The aim is to find the pressure that brings the lattice parameter c of Si6SnC3 (Cm) to 9.35 Å within 0.01 Å, using GFN1-xTB calculations performed in tblite. The available runs are restricted to the settings 0, 3, 6 and 9 GPa.

The search starts at 9 GPa, where the result is 9.32 Å. As the current value is too low and pressure usually shortens the lattice parameters, the search moves to 6 GPa. The result there is 9.35 Å. The value is within the tolerance of the target, so the search stops here, after two runs in total.